The question here is at which share of Te replaced by Se the Young's modulus of MgGa2Te4 (I-4) reaches 48.9 GPa, within 0.4 GPa. I answered it with r2SCAN calculations in the unnamed code. Keep in mind that we can run it at 0, 25, 50, 75 and 100 %, and at no other setting.

The first setting tried was 50 %, and it gave 47.8 GPa. This is below the target, but a single run doesn't show which way to move. A second run at 0 % gave 42.4 GPa.

That step went the wrong way, so the next run was at 100 %, on the other side. It gave 53.5 GPa. The results at 50 % and 100 % bracket the target, so the next run was at 75 %. It gave 49.9 GPa. The search ends without a setting that meets the tolerance. The target of 48.9 GPa falls between the results for 50 % and 75 %, which are neighbours among the available settings, yet neither is close enough. The nearer one is 75 %, with 49.9 GPa, and a straight line between the two results reaches the target at about 63 %.